The aim is to find, by calculation with MACE-MPA-0 in MACE 0.3.16, the biaxial strain in the (10-10) plane for which the volume per atom of BaAgAs (P6_3/mmc) equals 29.61 Å³ within 0.10 Å³. Calculations are available at -3, -1.5, 0, +1.5 and +3 % and at no other settings.

The search opens with a run at 0 %, which gives 28.28 Å³. With the current result too low, the next step follows from the fact that stretching a crystal usually gives it more volume. That step is +3 %, and its value is 29.60 Å³. The target of 29.61 Å³ is thereby met within the tolerance, after two runs in all.